The task is to find the volume per atom at which GaSb (zinc blende) has a band gap of 0.80 eV, give or take 0.03 eV. We use r2SCAN+D4 in the unnamed code and try one setting after another. Only 27.298, 28.436, 28.51 and 29.574 Å³ are available as settings for the runs, and any answer must be chosen from among them.

The first run is made at 28.51 Å³ and gives a value of 0.50 eV. The value is below the target. Since one run does not show the direction, we try 28.436 Å³ next and get 0.52 eV. If we draw a straight line through the two most recent results, it meets the target near 27.400 Å³. We therefore run at 27.298 Å³, the closest available setting, and get 0.81 eV. This is close enough to 0.80 eV to count as a match, so no further runs are needed. In total we made three runs.